### Screening crystals that contain cadmium by elastic constant C11

The question was which of 11 crystals that contain cadmium reaches an elastic constant C11 of 117.21 GPa within 5.00 GPa, and we answered it by calculating one candidate at a time with PET-OMat-S in UPET. Earlier calculations provide the volume per atom for the candidates, as summarised in the table.

```
candidate             volume per atom (Å³)
Zn4CdSe3S2 (R3m)                     23.40
ZrCdSbN (P3m1)                       24.93
Cd2Pb (antifluorite)                 30.72
Zn4Cd4SeS7 (P3m1)                    23.57
ZnCd2HgS4 (P3m1)                     24.85
AlCdSbS (R3m)                        28.13
CrCd2O4 (I4/mmm)                     12.09
CdSnO2 (P4/mmm)                      15.14
CdPb4Te4S (R3m)                      32.29
CdCo3O4 (P-4m2)                      13.32
Cd2Hg6Se3S5 (P3m1)                   28.18
```

Among crystals that contain cadmium, a larger volume per atom has mostly gone with a lower elastic constant C11 in earlier results, and this guides which candidate to try.

For CdCo3O4, the first candidate, the elastic constant C11 is 174.57 GPa. Too high, so a larger volume per atom was needed next. Zn4CdSe3S2, with a volume per atom of 23.40 Å³, yields 95.63 GPa. Too low, so a smaller volume per atom was needed next. CdSnO2, with a volume per atom of 15.14 Å³, yields 153.92 GPa. Taken together, the results so far and the rule guiding the search place the wanted crystal at a volume per atom between 15.14 Å³ and 23.40 Å³, but none of the remaining untried candidates falls in that range. The closest result was that of Zn4CdSe3S2, at 95.63 GPa, so the search ends here after three runs without a match.